Among 8 films that contain titanium, one with an ionisation energy of 7.78 eV (within 0.10 eV) is sought. Candidates are calculated one after the other with LAK in VASP. Geometries were taken from a previous relaxation with PBEsol.

The following table lists the previously calculated band gap of each candidate.

| candidate | crystal structure | film | band gap (eV) |
|---|---|---|---|
| MgTiBi2O6(11-20) | R-3 | 11.3 Å | 2.4 |
| TiSiO4(110) | Imm2 | 4.9 Å | 0.7 |
| TiC(110) | zinc blende | 11.6 Å | 0.4 |
| Ti5Se2O8(001) | – | 12 Å, Se at the surface | 0.8 |
| Ti2SeO3(101) | – | 10 Å, Se at the surface | 1.3 |
| TiGe2O6(001) | C2 | 11.6 Å | 4.2 |
| ZrTiO4(010) | P2/c | 5.1 Å | 4.3 |
| TiO2(10-11) | P6_222 | 3.9 Å | 3.1 |

The choice was guided by a trend seen in earlier results for films that contain titanium: a larger band gap mostly comes with a higher ionisation energy.

TiSiO4(110) was calculated first and gives 6.39 eV. This is too low, so a crystal with a larger band gap is taken next: MgTiBi2O6(11-20), with a band gap of 2.4 eV. It gives 5.90 eV. Against expectation from band gap, the result for MgTiBi2O6(11-20) is further off. Thus band gap is not all that counts, and the search proceeds. As the result is below the target, TiGe2O6(001) was chosen next for its larger band gap (4.2 eV). This gives 8.76 eV. To bring the result down, TiO2(10-11) was tried, having a smaller band gap of 3.1 eV. It gives 7.83 eV. The search therefore stops here, since this is the crystal that was sought.